Out of 13 crystals that contain gallium, which one comes to a formation energy of -0.3670 eV/atom, within 0.0400 eV/atom? We check the candidates one after another with SevenNet-l3i5+D3(BJ) in SevenNet 0.13.0. We can start from earlier results, which give the following values of volume per atom for the candidates.

\begin{tabular}{lrr}
\hline
candidate & structure & volume per atom (Å³) \\
\hline
GaIn5Sb3As3 & Cm & 30.63 \\
GaIn5As6 & Cm & 27.62 \\
GaInAs2 & P3m1 & 25.75 \\
Y2GaInN4 & P-42m & 15.73 \\
ScGaCu2O4 & C2/m & 11.85 \\
Al2GaInSbAs3 & Cm & 25.94 \\
Ga3In4As7 & R3m & 26.14 \\
GaCu2BSe4 & I-4 & 19.08 \\
GaInTe2 & P-6m2 & 32.49 \\
GaInTe2 & P6\_3mc & 32.51 \\
YGaIn4N6 & P3 & 15.27 \\
GaAlN2 & Pmn2\_1 & 10.94 \\
LiGaSe2 & I-42d & 22.76 \\
\hline
\end{tabular}

The choice is guided by a pattern seen earlier in crystals that contain gallium. Those whose volume per atom is larger mostly have a higher formation energy. First up is GaIn5As6, and its formation energy is -0.1892 eV/atom. The value lies above the target. A crystal with a smaller volume per atom should help, so GaInAs2 (25.75 Å³) is next, giving -0.2149 eV/atom. A straight line through the last two results puts the target at a volume per atom of about 14.68 Å³. Of the crystals left, YGaIn4N6 comes closest, at 15.27 Å³, and it gives -0.3716 eV/atom. That matches the target of -0.3670 eV/atom, so this crystal is the one the search was after.